# Determination of the biaxial strain in the (111) plane required for a target Fermi velocity in Ni2AgSn (Heusler)

For Ni2AgSn (Heusler), the biaxial strain in the (111) plane required to bring the Fermi velocity to 6.395 ×10⁵ m/s, within 0.010 ×10⁵ m/s, was established by a series of r2SCAN calculations with the unnamed code. No runs are possible at settings other than 0, +0.8, +1.6 and +2.4 %.

A first run at 0 % gave 6.665 ×10⁵ m/s.

The first run sat at the edge of the available settings and exceeded the target. The search therefore moved inward to +0.8 %, where the result was 6.579 ×10⁵ m/s.

Linear estimation from the last two runs gives approximately +2.51 %. The calculation was therefore performed at +2.4 %, the nearest setting available, and gave 6.401 ×10⁵ m/s.

The deviation from the target of 6.395 ×10⁵ m/s is smaller than the tolerance, and the search was stopped at this point.